At what biaxial strain in the (010) plane does the mean nearest-neighbour distance of ZrMo5N6 (C2/m) reach 2.1662 Å, to within 0.0010 Å? We answer this with PET-OMAD-S calculations in UPET. Since calculations could be done at 0, +1, +2 and +3 % only, the question must be answered among these values.

A first calculation at 0 % yields 2.1476 Å. Because stretching a crystal usually moves its atoms apart and the current value is too low, the search moves to +1 %. The result there is 2.1566 Å. The linear estimate from the last two runs is about +2.1 %. The nearest setting we can use is +2 %, giving 2.1660 Å. Since this is within the tolerance of the target value, the search is complete after three runs.